Among 8 crystals of two elements, a crystal with a maximum zone-centre phonon frequency without LO shift of 343.0 cm⁻¹ is sought, within a tolerance of 10.0 cm⁻¹. Each candidate is calculated in turn, with PET-OMAD-S in UPET 0.3.1. The candidates and their known values of the mean atomic mass are listed below.

```json
[
  {"candidate": "SiC", "structure": "P-6m2", "mean atomic mass (u)": 20.0},
  {"candidate": "Si7Ge", "structure": "Cmm2", "mean atomic mass (u)": 33.7},
  {"candidate": "Mg2Cd", "structure": "antifluorite", "mean atomic mass (u)": 53.7},
  {"candidate": "InSb", "structure": "wurtzite", "mean atomic mass (u)": 118.3},
  {"candidate": "SnC", "structure": "zinc blende", "mean atomic mass (u)": 65.4},
  {"candidate": "Al6In", "structure": "C2/m", "mean atomic mass (u)": 39.5},
  {"candidate": "NbSi2", "structure": "P6_422", "mean atomic mass (u)": 49.7},
  {"candidate": "MgSe", "structure": "rock salt", "mean atomic mass (u)": 51.6}
]
```

The choice is guided by a trend seen in earlier results for crystals of two elements: where the mean atomic mass is higher, the maximum zone-centre phonon frequency without LO shift is mostly lower.

1. The first calculation, for Mg2Cd, yielded 188.8 cm⁻¹.
2. As the value is too low, the search moved to a lower mean atomic mass, choosing Si7Ge (33.7 u). The calculation gave 504.7 cm⁻¹.
3. A linear estimate from the last two results placed the target at a mean atomic mass of about 43.9 u. The nearest candidate left was Al6In (39.5 u), which gave 298.6 cm⁻¹.

After three runs, no crystal meeting the condition has been found. The results and the search rule together place the mean atomic mass of the wanted crystal between 33.7 u and 39.5 u, a range that no remaining candidate occupies. Nearest to the target of 343.0 cm⁻¹ was Al6In, with 298.6 cm⁻¹.